# Screening crystals that contain nitrogen for a target effective electron mass

Calculations with PBE in GPAW 26.7.0 are used to identify which of 13 crystals that contain nitrogen has an effective electron mass of 0.71 mₑ, within 0.04 mₑ. The candidates are treated one at a time.

The table below gives, for each candidate, the band gap from earlier calculations.

| candidate | band gap (eV) |
|---|---|
| Si2GeSn3N8 (C2) | 0.889 |
| ScInN2 (R-3m) | 1.887 |
| AlN (zinc blende) | 3.293 |
| YSc2InN4 (Cmmm) | 0.809 |
| AlGaB2N4 (Amm2) | 3.064 |
| SiGe4PbN8 (C2/m) | 0.432 |
| HfNF (P-1) | 2.900 |
| Cs2CdFeGe6N6 (Fm-3m) | 1.431 |
| ZrSi5N8 (Pm) | 2.576 |
| MgSnN2 (P-4m2) | 0.763 |
| Li3N (P6_3/mmc) | 1.245 |
| Zr3Si2GeN8 (C2) | 1.669 |
| ScIn2N3 (Cc) | 1.256 |

The choice is guided by earlier results for crystals that contain nitrogen, in which those with a larger band gap mostly also have a larger effective electron mass.

The search begins with ScIn2N3, which gives 0.27 mₑ.

With the value too low, ZrSi5N8 is chosen next for its larger band gap of 2.576 eV. Its result is 1.12 mₑ.

A straight line through the last two results puts the target at a band gap of about 1.939 eV. Of the remaining candidates, ScInN2 comes nearest (1.887 eV), and it gives 0.72 mₑ.

For ScInN2, the value of 0.72 mₑ falls within the tolerance, which concludes the search after three runs.